A screen of films that contain gallium by electron affinity

To find which of 9 films that contain gallium reached an electron affinity of 4.08 eV, within 0.03 eV, candidates were calculated singly with r2SCAN in the unnamed code. For each candidate, the band gap was known from previous calculations. These values are collected in the following table.

```
candidate           crystal structure    film  band gap (eV)
Al3GaP2N2(11-20)                 P3m1   5.2 Å            1.7
Ga3In3Sb2As4(010)                  Cm  12.8 Å            0.8
GaIn4Bi3As2(100)                I-4m2   4.6 Å            0.2
GaIn4P5(11-20)                    R3m   6.1 Å            0.9
GaAlAs2(100)                   Pmn2_1  12.2 Å            1.3
Al2GaP3(11-20)                   P3m1   3.9 Å            2.5
AlGaIn2P4(11-20)                 P3m1  10.1 Å            1.9
AlGaIn4As6(010)                    Cm   6.3 Å            0.8
Al2Ga3InSb6(10-10)               P31m   6.6 Å            0.8
```

Earlier results for films that contain gallium showed that those with a larger band gap mostly had a smaller electron affinity, and this guided the choice.

The search began with AlGaIn2P4(11-20), which gave 3.77 eV. The result fell short, so a crystal with a smaller band gap came next. GaIn4P5(11-20), at 0.9 eV, gave 4.57 eV. Since the value was above the target, Al3GaP2N2(11-20) was tried next, with a larger band gap of 1.7 eV. The result was 3.94 eV. The last two points, on a straight line, placed the target at a band gap of about 1.5 eV. Among those left, GaAlAs2(100) with 1.3 eV came closest. Its result was 4.10 eV. This crystal met the target, and the search ended there.